The question here is which strain along [010] under uniaxial stress gives KZr2BiO6 (Pmm2) a band gap of 5.33 eV, within 0.01 eV, and we settled it with PBE0@PBE calculations in GPAW 26.7.0. Each structure was first relaxed with PBE, and these calculations started from the result. The available runs are restricted to 0, +1.2, +2.4 and +3.6 %, and intermediate settings were not computed.

We started at 0 %, which gives 5.49 eV. With the first run at an extreme setting giving too high a value, there was only one way to go, and +2.4 % was run next, giving 5.38 eV.

From a straight line through the two latest points, the target should lie at about +3.5 %. The closest setting, +3.6 %, gives 5.34 eV. That is close enough to the target, 5.33 eV, and the search stops here after three runs.